## Finding the biaxial strain in the (010) plane that gives Zr2Hf2TiN5 (Immm) a chosen mean nearest-neighbour distance

The question is at which biaxial strain in the (010) plane the mean nearest-neighbour distance of Zr2Hf2TiN5 (Immm) reaches 2.17 Å, within 0.01 Å. Calculations with PBEsol in Quantum ESPRESSO are used to answer it. Calculations are available only at -3, -2, -1 and 0 %.

The first setting tried is -3 %. It gives 2.15 Å. So far the value is too low. The relevant fact is that stretching a crystal usually moves its atoms apart. Accordingly, -1 % is tried next. Its result is 2.20 Å. Drawing a straight line through the two latest points places the target near -2.2 %. The run is made at -2 %, the nearest available setting, and gives 2.17 Å. This result is within the tolerance. No further run is needed.